This section determines, by calculation with PBE in the unnamed plane-wave code, the biaxial strain in the (001) plane that gives ScAl2InO6 (P2_1/c) an in-plane stress of -1.13 GPa to within 0.20 GPa. At settings other than -1, -0.5, +0.5 and +1 %, no runs could be done.

The search begins at -1 %, where the result is -2.61 GPa. It is known that more stretching needs more tensile stress. With the current value too low, the search therefore moves to -0.5 %, where the result is -1.27 GPa. The result therefore agrees with the target of -1.13 GPa within the tolerance, and no further run is needed.